At which biaxial strain in the (110) plane does the strain normal to the plane of W3MoO12 (P4/mmm) come to -1.74 %, within 0.20 %? This was answered with PBEsol calculations in VASP. Runs were possible only at -2.4, -1.2, +1.2 and +2.4 %.

The search started at -1.2 %, which gave 0.95 %. The value so far was too high. Since a crystal that is stretched in a plane usually gets thinner across it, the next run used +2.4 %, which gave -1.83 %. This was within the tolerance, and the search for -1.74 % ended after two runs. Interpolating between runs, exactly -1.74 % would have been reached at about +2.28 %.